## Finding a crystal with a set band gap among crystals that contain cadmium

Which of 11 crystals that contain cadmium has a band gap of 3.00 eV, within 0.10 eV? We calculate the band gap one candidate at a time with mBJ in VASP. The geometries were taken from an earlier relaxation with r2SCAN.

The mean atomic mass of each candidate is already known and listed below:

<table>
<tr><th>candidate</th><th>structure</th><th>mean atomic mass (u)</th></tr>
<tr><td>AlGa3Cd2S8</td><td>C2</td><td>51</td></tr>
<tr><td>Cd2Hg2TeSeS2</td><td>Amm2</td><td>112</td></tr>
<tr><td>K4CdP2</td><td>R-3m</td><td>47</td></tr>
<tr><td>Mg6ZnCdS8</td><td>P-1</td><td>36</td></tr>
<tr><td>Cd2Pb2TeSeS2</td><td>Amm2</td><td>114</td></tr>
<tr><td>MgCdO2</td><td>Cm</td><td>42</td></tr>
<tr><td>HfCd4SiO8</td><td>P2/m</td><td>56</td></tr>
<tr><td>MgZn2CdS4</td><td>P3m1</td><td>49</td></tr>
<tr><td>ZnCd3Si2Ge2O12</td><td>P1</td><td>40</td></tr>
<tr><td>ZnCdSnPbAs4</td><td>I-4</td><td>100</td></tr>
<tr><td>InCdAsS</td><td>R3m</td><td>84</td></tr>
</table>

Among crystals that contain cadmium, a higher mean atomic mass has mostly gone with a smaller band gap in earlier results, and this guides which candidate we try.

First up is Cd2Pb2TeSeS2, which gives 1.55 eV.

The result is below the target, which points to a crystal with a lower mean atomic mass. For InCdAsS, with a mean atomic mass of 84 u, the value obtained is 1.20 eV.

InCdAsS does not follow the rule of thumb: its result lies further from the target. Other things besides the mean atomic mass matter, and the search continues. Because the result is too low, MgCdO2 is calculated next. Its mean atomic mass of 42 u is lower, and it yields 2.72 eV.

That's too low, so next is a crystal with a lower mean atomic mass: Mg6ZnCdS8, at 36 u. It gives 2.98 eV.

After four runs, Mg6ZnCdS8 turns out to meet the target, with a value of 2.98 eV.